At which biaxial strain in the (001) plane does the density of Ba3In2O6 (I4/mmm) come to 6.36 g/cm³, within 0.01 g/cm³? This was determined from PET-OMat-S calculations in UPET 0.3.1. Within this study, runs can be made at -2.4, -1.6, -0.8 and 0 % and at no other setting.

At 0 %, the initial calculation yields 6.17 g/cm³. At this stage the result was too low. It is known that stretching a crystal usually lowers its density, so −1.6 % was chosen next, giving 6.30 g/cm³.

A straight line through the last two runs reaches the target at about −2.34 %. The nearest available setting, −2.4 %, gives 6.36 g/cm³. This lies within the tolerance, and the search for 6.36 g/cm³ ended after three runs.